Target band gap search across crystals that contain aluminium

This search covers 13 crystals that contain aluminium. The aim is a band gap of 1.95 eV, within 0.20 eV, calculated with HSE06 in VASP, one crystal after another. We take structures that were relaxed beforehand with PBE, not with the method of these calculations. Each candidate comes with a known mean atomic mass, as follows:

| candidate | structure | mean atomic mass (u) |
|---|---|---|
| AlGa2AsN2 | P3m1 | 44.9 |
| TaAlSi2O8 | I-4m2 | 32.7 |
| ScAlN2 | P4/mmm | 25.0 |
| Al3In3PN5 | P3m1 | 43.9 |
| AlSb | rock salt | 74.4 |
| Al2SbAs | Pmc2_1 | 62.7 |
| AlGa3O6 | R3 | 33.2 |
| AlInO3 | R32 | 38.0 |
| Al2Ga3SbAs4 | R3m | 68.5 |
| Al3GaIn4O12 | R3 | 40.1 |
| ScAlGa6In4N12 | Cm | 46.6 |
| Al4P3N | Amm2 | 26.9 |
| AlGa2As3 | P3m1 | 65.2 |

For crystals that contain aluminium, earlier results link a higher mean atomic mass to a smaller band gap in most cases. That guides which candidate comes next.

Starting candidate AlSb. Result: 0.00 eV.

Below target, so a lower mean atomic mass is next: Al2SbAs (62.7 u) gives 1.56 eV.

That is too low, so we move to a crystal with a lower mean atomic mass: ScAlGa6In4N12, at 46.6 u. It gives 1.71 eV.

Since the value is too low, we try AlGa2AsN2, which has a lower mean atomic mass (44.9 u). Result: 0.00 eV.

AlGa2AsN2 goes the wrong way despite its mean atomic mass. The mean atomic mass alone does not decide the outcome, and the search goes on. We need a higher value and turn to Al4P3N, with a lower mean atomic mass of 26.9 u. It returns 0.42 eV.

Too low. We pick ScAlN2 with a lower mean atomic mass of 25.0 u and obtain 1.86 eV.

That settles it. This crystal is the one sought, found after six runs.